The volume per atom of HfNiSn (half-Heusler) is to be brought to 18.45 Å³ (tolerance 0.02 Å³) by varying the share of Hf replaced by Zr. Each run uses PBEsol in VASP. Settings that can be run are limited to 0, 25, 50 and 75 %.

Run 1, at 75 %, gives 18.56 Å³. The starting setting was the end of the available range, and its value was too high. The search can move in one direction only. Next: 50 %, giving 18.48 Å³.

Still short of the target. Next run further on, at 25 %: 18.39 Å³. Search ended without a match. The results for 25 % and 50 %, which are neighbouring settings, lie on either side of 18.45 Å³, both outside tolerance. 50 % is closest at 18.48 Å³. Interpolated setting for the target: about 42 %.